At what biaxial strain in the (001) plane does the volume per atom of CsRb5Au2Ge8 (Pmm2) come to 31.311 Å³ (within 0.070 Å³)? To find out, we ran PBEsol calculations in VASP. Only a fixed set of settings is available for runs, namely -2.4, -1.6, -0.8 and 0 %.

At 0 %, the first calculation gives 32.626 Å³. We know that stretching a crystal usually gives it more volume. With the current value too high, that points toward −1.6 %, which comes out at 31.717 Å³.

A linear estimate based on the last two runs lands at about −2.31 %. The run at the nearest setting, −2.4 %, gives 31.271 Å³. The target of 31.311 Å³ is met within the tolerance, and the search ends here.